Which of 8 crystals of space group P3m1 that contain selenium has a density of 5.968 g/cm³, within 0.100 g/cm³? We calculate the density with LDA in GPAW, one candidate at a time. The mean atomic mass is already known for every candidate. Here it is:

| candidate | mean atomic mass (u) |
|---|---|
| Al3Ga5Se8 | 66.33 |
| W3MoSe7S | 102.69 |
| Cd8SeS7 | 75.17 |
| Al2TeSe | 65.13 |
| ZnCdHgSe3 | 102.55 |
| TaSn4SeS9 | 68.22 |
| MgHgSe2 | 95.71 |
| Hf2Se3S | 104.33 |

Earlier results for crystals of space group P3m1 that contain selenium link the two properties: a higher mean atomic mass mostly comes with a higher density. This holds for crystals of space group P3m1 that contain selenium, and we use it to guide the choice.

We begin with W3MoSe7S and get 8.908 g/cm³. Too high. The next candidate should have a lower mean atomic mass. We choose Al3Ga5Se8, whose mean atomic mass is 66.33 u, and get 4.662 g/cm³. A straight line through the last two results puts the target at a mean atomic mass of about 77.51 u. Of the crystals left, Cd8SeS7 comes nearest, at 75.17 u. It gives 5.174 g/cm³. Too low. The next candidate should have a higher mean atomic mass. We choose MgHgSe2, whose mean atomic mass is 95.71 u, and get 5.964 g/cm³. It meets the target within the tolerance. We have found our crystal.